Which of the 11 crystals that contain tellurium has a volume per atom of 30.1 Å³, within 0.5 Å³? To answer this, candidates were calculated one after another with PET-OMat-S in UPET.

The candidates and their known mean atomic masses are listed in the table below.

```json
[
  {"candidate": "ZnCd3PbTe4Se", "structure": "C222", "mean atomic mass (u)": 119.9},
  {"candidate": "Zn4TeSe3", "structure": "P-43m", "mean atomic mass (u)": 78.3},
  {"candidate": "Zn4TeSeS2", "structure": "P1", "mean atomic mass (u)": 66.5},
  {"candidate": "ZnCd7Te4Se2S2", "structure": "Pm", "mean atomic mass (u)": 99.0},
  {"candidate": "BeCdTeSe", "structure": "R3m", "mean atomic mass (u)": 82.0},
  {"candidate": "ScAuTe2", "structure": "R3m", "mean atomic mass (u)": 124.3},
  {"candidate": "Zn4SnTeSe4", "structure": "R3m", "mean atomic mass (u)": 82.4},
  {"candidate": "Sn2TeSe", "structure": "C2/m", "mean atomic mass (u)": 111.0},
  {"candidate": "CrFeTe2", "structure": "Imm2", "mean atomic mass (u)": 90.8},
  {"candidate": "In2TeS", "structure": "Ima2", "mean atomic mass (u)": 97.3},
  {"candidate": "AgTe", "structure": "zinc blende", "mean atomic mass (u)": 117.7}
]
```

Among crystals that contain tellurium, earlier results show that a higher mean atomic mass generally goes with a larger volume per atom. This trend guided the choice of candidates.

We began with Zn4TeSe3, for which the volume per atom was calculated to be 25.1 Å³. The result lies below the target. The next candidate, In2TeS, has a higher mean atomic mass (97.3 u) and gave 30.7 Å³. With the result above the target, the search moved to Zn4SnTeSe4, whose mean atomic mass is lower at 82.4 u, and obtained 30.2 Å³. This crystal thus satisfies the target of 30.1 Å³ and concludes the search.